**Finding a crystal with a given longitudinal speed of sound among crystals of two elements**

Which of 12 crystals of two elements has a longitudinal speed of sound of 2.87 km/s, within 0.10 km/s? We calculated the longitudinal speed of sound with SevenNet-0 in SevenNet, one candidate at a time.

We list below the volume per atom of each candidate. The values come from earlier calculations.

| candidate | volume per atom (Å³) |
|---|---|
| ReMo3 (Pm-3n) | 15.8 |
| HfO2 (P2_1/c) | 11.6 |
| SiGe (Imm2) | 22.0 |
| Zr3Ga (Cu3Au type) | 20.8 |
| Ag2Te (Cmce) | 24.5 |
| NbW3 (P2/m) | 16.6 |
| Ni4N (R-3m) | 9.9 |
| Co4Ni (Immm) | 10.9 |
| CoRh (WC type) | 12.6 |
| Ag2Te (P2_1/c) | 23.5 |
| HfO2 (fluorite) | 10.9 |
| Al2Pt (antifluorite) | 17.5 |

Earlier results for crystals of two elements show that those with a larger volume per atom mostly have a lower longitudinal speed of sound. We used this to guide the choice. For Ni4N, the first candidate, the longitudinal speed of sound is 6.46 km/s. To lower the result, we chose Ag2Te (Cmce), whose volume per atom is larger (24.5 Å³). This gives 2.84 km/s. This is the crystal that was sought.